Among 10 crystals of space group P3m1 that contain selenium, the one with an effective hole mass of 0.105 mₑ, within 0.010 mₑ, was sought. The effective hole mass was calculated for one candidate at a time with r2SCAN in VASP. The geometries were taken from an earlier relaxation with PBEsol. The candidates are listed below together with their minimum direct gap, as determined in earlier calculations.

| candidate | minimum direct gap (eV) |
|---|---|
| Mg3Cd3SeS5 | 2.23 |
| Mg2ZnCdSe4 | 1.85 |
| ZnBeTeSe | 1.91 |
| MgCd2Se3 | 1.59 |
| Mg2Cd4Te3Se3 | 0.97 |
| Cd2HgTe2Se | 0.32 |
| Mg2Zn4Te3Se3 | 1.23 |
| Zn4TeSe3 | 1.12 |
| Pb2SeS | 1.44 |
| Be3Cd3SeS5 | 2.19 |

Among crystals of space group P3m1 that contain selenium, a larger minimum direct gap has been found in earlier results to go mostly with a larger effective hole mass, and the choice of candidates was guided accordingly.

The calculation for Mg2Zn4Te3Se3, taken first, gave 0.346 mₑ. As the value exceeded the target, Cd2HgTe2Se, whose minimum direct gap is smaller at 0.32 eV, was calculated next and gave 0.101 mₑ. The result matches the target of 0.105 mₑ, and the search among the crystals was ended.